Question: which of 10 crystals that contain selenium has a band gap of 2.6 eV, within 0.1 eV? We calculate the band gap one candidate at a time, using r2SCAN in GPAW. We did not relax the structures again here. They had already been relaxed with PBEsol.

For all candidates, the mean atomic mass is known in advance:

```
candidate            mean atomic mass (u)
ZnWSe4 (Cc)                          94.2
Na4Zn4SiSe2C (I4mm)                  46.0
MgCd3Se2S2 (Cm)                      72.9
In3CuAs2Se2 (P-4m2)                  89.5
Zn2SeS (P-4m2)                       60.4
GaInCu2Se4 (I-4)                     78.4
Au2GePbSe4 (I-4)                    123.7
Mg4Se3S (Pm-3m)                      45.8
Hg4TeSe2S (P3m1)                    140.0
CuSe2 (Pa-3)                         73.8
```

The choice is guided by earlier results for crystals that contain selenium. They show that a higher mean atomic mass mostly comes with a smaller band gap. We start with MgCd3Se2S2. The result is 1.5 eV. The result is below the target. The next candidate should have a lower mean atomic mass. We take Mg4Se3S, whose mean atomic mass is 45.8 u, and get 2.6 eV. The result is close enough to the target. So this crystal is the one we wanted.